### Screening crystals that contain yttrium for a target elastic constant C11

The question is which of 9 crystals that contain yttrium has an elastic constant C11 of 100 GPa, within 9 GPa. I answer it by calculating the candidates one after another with PET-OMAD-S in UPET 0.3.1. Here are the known values of the volume per atom for the candidates, taken from earlier calculations.

| candidate | volume per atom (Å³) |
|---|---|
| YZnPb (half-Heusler) | 24.6 |
| NaYZnN2 (I4mm) | 14.9 |
| LaYO3 (P-6m2) | 20.7 |
| Y3GaN4 (P-43m) | 16.1 |
| YNi2 (cubic Laves) | 14.7 |
| Y2Sc2GaN5 (R3m) | 12.0 |
| YAlAg2 (Heusler) | 19.1 |
| YSc2AlN4 (I4/mmm) | 11.4 |
| YGaBiN3 (P3m1) | 13.3 |

Among crystals that contain yttrium, earlier results show that a larger volume per atom mostly goes with a lower elastic constant C11. I let this guide which candidate to try.

Starting with Y3GaN4, I get 151 GPa for the elastic constant C11.

The value is above the target. I therefore chose YAlAg2, with its larger volume per atom of 19.1 Å³, and got 103 GPa.

This crystal meets the target of 100 GPa, and I stopped the search here.